We searched 10 crystals of space group Pmn2_1 for one with a minimum optical phonon frequency of 111.5 cm⁻¹, within 3.0 cm⁻¹, computing the minimum optical phonon frequency of each candidate in turn with MACE-MPA-0 in MACE. For each candidate the volume per atom is already known from earlier calculations:

```
candidate  volume per atom (Å³)
GeSn2C                     22.0
MnRuP2                     12.5
CoCuSi2                    12.5
InNi2As                    15.5
Ba2CdHgO4                  18.3
NiPdSiGe                   14.2
ZrRuN                      13.3
Mn2AsP                     12.9
CoAgSn2                    20.1
NiPdSi2                    13.5
```

Since crystals of space group Pmn2_1 with a larger volume per atom have mostly shown a lower minimum optical phonon frequency in earlier results, the candidates are chosen with this in mind.

1. A first calculation for InNi2As yields a minimum optical phonon frequency of 74.8 cm⁻¹.
2. Too low, so a smaller volume per atom was needed next. MnRuP2, with a volume per atom of 12.5 Å³, yields 111.0 cm⁻¹.

With this the target of 111.5 cm⁻¹ is met within the tolerance, and this crystal is the answer.